Which of 12 crystals that contain thallium has a maximum zone-centre phonon frequency without LO shift of 326.5 cm⁻¹, within 10.0 cm⁻¹? To answer this, candidates are calculated one after another with PBEsol in VASP 6.6.1.

The table below lists the volume per atom of every candidate, taken from earlier calculations.

```
candidate,volume per atom (Å³)
TlGeI2Br (Cm),38.85
TlTcO4 (I4_1/a),17.45
RbTlO2 (R-3m),16.65
CaTl (CsCl type),27.95
LiTlC (half-Heusler),13.98
BaMg2Tl (Heusler),27.76
TlPI4 (Cmmm),38.54
AlTlSb2 (P-4m2),32.79
NaTlCl3 (Fm-3m),32.50
GaTlAsP (R3m),24.84
Tl2CdGeTe4 (I-42m),30.26
KTlO (C2/m),22.99
```

Among crystals that contain thallium, a larger volume per atom has mostly come with a lower maximum zone-centre phonon frequency without LO shift in earlier results. The search used this to decide which candidate to try.

For the first candidate, Tl2CdGeTe4, the result is 210.2 cm⁻¹. The result is below the target, so we choose a crystal with a smaller volume per atom, namely GaTlAsP (24.84 Å³). It gives 331.4 cm⁻¹. This is within the tolerance, and the search ended after two runs with this crystal.